The aim was to find the pressure at which the mean nearest-neighbour distance of InAuTe2 (P-6m2) reached 2.757 Å, within 0.001 Å. This was answered with LDA calculations in VASP. The set of settings was fixed in advance at 0, 0.5, 1 and 2 GPa, so runs could be made at these values only.

The run at 1 GPa came first and gave 2.743 Å. The result up to this point was too low, and pressure usually brings the atoms closer together. The search therefore went on with 0.5 GPa, which gave 2.749 Å. A linear estimate from the last two runs put the target at about -0.17 GPa. The run was made at 0 GPa, the nearest available, and gave 2.756 Å. Target met: 2.756 Å at 0 GPa, after three runs.